### Adjusting the biaxial strain in the (001) plane to give Be2C (antifluorite) a chosen strain normal to the plane

Here I looked for the biaxial strain in the (001) plane that gives Be2C (antifluorite) a strain normal to the plane of 0.073 %, allowing a deviation of 0.010 %. All runs used PBEsol in ABINIT. One thing to be aware of is that the setting cannot be varied freely. Runs are possible at -1.6, -0.8, +0.8 and +1.6 % and at no other values.

A first run at +1.6 % gives -0.088 %. The current result is too low, and a crystal that is stretched in a plane usually gets thinner across it. Putting those two together, the next setting to try was +0.8 %. It gave -0.046 %. From the last two runs, a linear estimate gives about -1.47 %. Taking the nearest available setting, -1.6 %, the result is 0.111 %. A linear estimate from the last two runs suggests -1.02 %. I ran the nearest available setting, -0.8 %, and got 0.051 %. Between -1.6 % and -0.8 % there is no setting left to try, and neither result is within the tolerance of the target. The target, 0.073 %, lies between them. The nearest result is that of -0.8 %, 0.051 %, and a linear interpolation puts the crossing at about -1.09 %.